MACE-MPA-0 calculations in MACE locate the biaxial strain in the (100) plane that gives TaNbN2 (Ama2) a density of 11.280 g/cm³, within 0.030 g/cm³. We can run calculations only at -1.6, -0.8, 0, +0.8 and +1.6 %.

A first calculation at -1.6 % returns 11.736 g/cm³. The current result is too high, and stretching a crystal usually lowers its density. The search therefore tries -0.8 % next and obtains 11.611 g/cm³. A linear estimate from the last two results points to roughly +1.32 %, so the next run goes to +1.6 %, the closest available setting, and returns 11.233 g/cm³. With the target bracketed by -0.8 % and +1.6 %, the next setting is +0.8 %. It returns 11.360 g/cm³. The search ends without a match. Settings +0.8 % and +1.6 % are neighbours and bracket the target of 11.280 g/cm³, yet both results fall outside the tolerance. Setting +1.6 % comes closest with 11.233 g/cm³. Linear interpolation between the two places the target at about +1.30 %.